The search covers 8 crystals of space group R-3m that contain ruthenium and seeks an elastic constant C11 of 361 GPa, within 10 GPa, using PET-OMAD-S in UPET 0.3.1 for one candidate after another.

For each candidate, the volume per atom is already known from earlier calculations:

| candidate | volume per atom (Å³) |
|---|---|
| Lu4Ag2AuRu | 20.45 |
| CuAg3Ru4 | 14.29 |
| RuWN2 | 9.70 |
| Nb3Ru2N5 | 10.09 |
| Cu3AgRu4 | 13.17 |
| Ru3W | 14.16 |
| TiTaAl2Ru4 | 13.99 |
| Sc4ZnGa2Ru | 17.46 |

Earlier results for crystals of space group R-3m that contain ruthenium show that those with a larger volume per atom mostly have a lower elastic constant C11. This guides the choice of candidates. A calculation for RuWN2, the first candidate, gives an elastic constant C11 of 466 GPa. That is too high, so the next candidate has a larger volume per atom: Cu3AgRu4, with a volume per atom of 13.17 Å³. It gives 363 GPa. The crystal therefore fits the target, which ends the search.